# Locating the wanted ionisation energy among films with (11-20) faces that contain arsenic

The search covers 10 films with (11-20) faces that contain arsenic and looks for an ionisation energy of 5.48 eV within 0.06 eV. Each candidate is calculated in turn with r2SCAN in VASP.

The band gap of every candidate is known from earlier calculations and is listed below.

```
candidate         crystal structure    film  band gap (eV)
Al3BiSbAs(11-20)               P3m1   4.3 Å          1.789
GaIn4As5(11-20)                 R3m   6.4 Å          0.716
AlInAs2(11-20)                 P3m1  10.4 Å          1.534
Ga2AsN(11-20)                  P3m1   5.4 Å          0.836
AlInAsP(11-20)                 P3m1   6.2 Å          1.426
LuZnCuAs2(11-20)               P3m1   8.1 Å          0.788
Al2GaAs2P(11-20)               P3m1   4.0 Å          2.280
In2SbAs(11-20)                  R3m   8.9 Å          1.004
B3SbAs2(11-20)                 P3m1   7.0 Å          0.585
SrAl2GaAs(11-20)               P3m1   8.5 Å          0.305
```

Within films with (11-20) faces that contain arsenic, candidates with a larger band gap have mostly shown a higher ionisation energy in earlier results, which directs the selection. The first candidate is SrAl2GaAs(11-20), with an ionisation energy of 3.51 eV. Since the value is too low, the next candidate is Al2GaAs2P(11-20), whose band gap is larger (2.280 eV). Result: 5.90 eV. A straight line through the last two results puts the target at a band gap of about 1.933 eV. Of the remaining candidates, Al3BiSbAs(11-20) comes nearest (1.789 eV) and gives 5.35 eV. After three runs, the search stops with no crystal found. The results and the guiding rule place the required band gap between 1.789 eV and 2.280 eV. None of the remaining candidates lies there, and the nearest value obtained is 5.35 eV, for Al3BiSbAs(11-20).